Selecting a crystal by maximum zone-centre phonon frequency without LO shift from crystals of two elements

This section looks among 13 crystals of two elements for one whose maximum zone-centre phonon frequency without LO shift lies within 20.0 cm⁻¹ of 521.1 cm⁻¹. Each candidate was calculated in turn with PBE+SOC in SIESTA.

Earlier calculations give the mean nearest-neighbour distance for every candidate, as shown below.

```
candidate    structure  mean nearest-neighbour distance (Å)
KF           rock salt                               2.7051
InAs       zinc blende                               2.6876
NaH          rock salt                               2.4199
In2O             Pn-3m                               2.2428
Ag2O             Pn-3m                               2.0886
MgAg         CsCl type                               2.8964
NaCl         rock salt                               2.8546
RbF          rock salt                               2.8606
AlAs       zinc blende                               2.4905
CsCl         rock salt                               3.5306
CdO           wurtzite                               2.2221
SrO          rock salt                               2.6018
Li2O             Pn-3m                               1.8270
```

The choice was guided by earlier results for crystals of two elements, in which a larger mean nearest-neighbour distance mostly came with a lower maximum zone-centre phonon frequency without LO shift. I began with CsCl, which gave 91.6 cm⁻¹. This is too low, so I turned to a crystal with a smaller mean nearest-neighbour distance: SrO, whose mean nearest-neighbour distance is 2.6018 Å. It gave 207.9 cm⁻¹. As the result was below the target, the next candidate needed a smaller mean nearest-neighbour distance. Li2O, with 1.8270 Å, gave 727.2 cm⁻¹. From the last two results, a linear estimate pointed to a mean nearest-neighbour distance of about 2.1345 Å. Among the remaining candidates, Ag2O was closest, with 2.0886 Å, and its result was 522.4 cm⁻¹. That places the crystal within the tolerance, and the search among the candidates ended there.